At which share of O replaced by S does AuHg3O2 (Pmma) reach a lattice parameter c of 5.31 Å, within 0.02 Å? I worked this out with PBE+D3(BJ) calculations in Quantum ESPRESSO. For the setting itself, the options are limited to 0, 25, 50, 75 and 100 %.

The first run, at 0 %, gave 4.86 Å.

After the first result came back too low at an end of the range, the search could only go one way. 25 % was next in line and returned 4.87 Å.

Moving further in the same direction, to 50 %, gave 5.02 Å.

A straight line through the last two runs reaches the target at about 98 %. The nearest setting available is 100 %, which gave 5.32 Å.

That was close enough, so the search ended after four runs.

In case it helps, the table below has each of these runs, in the order they were made.

| share replaced (%) | c (Å) |
|---|---|
| 0 | 4.86 |
| 25 | 4.87 |
| 50 | 5.02 |
| 100 | 5.32 |